**Finding a crystal with a chosen minimum direct gap among crystals that contain sulfur**

The task is to find, among 15 crystals that contain sulfur, one whose minimum direct gap is 3.22 eV to within 0.10 eV. Each candidate is calculated in turn with PBE0@PBE in GPAW. Before these calculations, the structures had been relaxed with LDA, which is not the method used for the values here. To guide the search we use the mean atomic mass, already known for each candidate and listed below.

| candidate | mean atomic mass (u) |
|---|---|
| MgPbS2 (R3m) | 74 |
| Cd6Te3SeS2 (Cm) | 100 |
| YInAg2S4 (I-4) | 68 |
| HfS2 (Pca2_1) | 81 |
| MgS (zinc blende) | 28 |
| LiBS2 (P3m1) | 20 |
| Li2SnBiAsS6 (P3) | 55 |
| HfS2 (P4_2/nmc) | 81 |
| ZnCd2Te2S (Imm2) | 96 |
| Zn5CdHg2S8 (Pm) | 69 |
| Li2Bi2Se3S (Imm2) | 88 |
| SnS2 (I-42d) | 61 |
| Ge2TeS (Cm) | 76 |
| BaS (rock salt) | 85 |
| NaAlSeS (R3m) | 40 |

For crystals that contain sulfur, earlier results give a useful rule: the mean atomic mass and the minimum direct gap mostly move in opposite directions, so a higher mean atomic mass points to a smaller minimum direct gap. We let this guide the search. We begin with MgPbS2, which gives 3.05 eV. Too low. We therefore choose Zn5CdHg2S8, with a lower mean atomic mass of 69 u, and obtain 2.84 eV. The result for Zn5CdHg2S8 moved away from the target, against the rule of thumb. So mean atomic mass is not all that counts, and we carry on with the search. Since we are below the target, we move to a lower mean atomic mass. The candidate is SnS2 (61 u), and it gives 3.26 eV. So this crystal fits the target within the tolerance, and we stop here.